# OsO2 (rutile): finding the pressure that gives the wanted density

At what pressure does the density of OsO2 (rutile) come to 11.910 g/cm³ within 0.030 g/cm³? I determined this with PET-OMAD-S calculations in UPET. The available runs cover 0, 5, 10 and 15 GPa and nothing in between.

The first run, at 0 GPa, gives 11.699 g/cm³. With the value too low, I used what is known from physics: pressure raises the density. That pointed me to 10 GPa, and the run gave 12.095 g/cm³. By a linear estimate from the last two runs, the target lies near 5.3 GPa. I run the closest available setting, 5 GPa, and get 11.901 g/cm³. That is close enough, so no further runs were needed.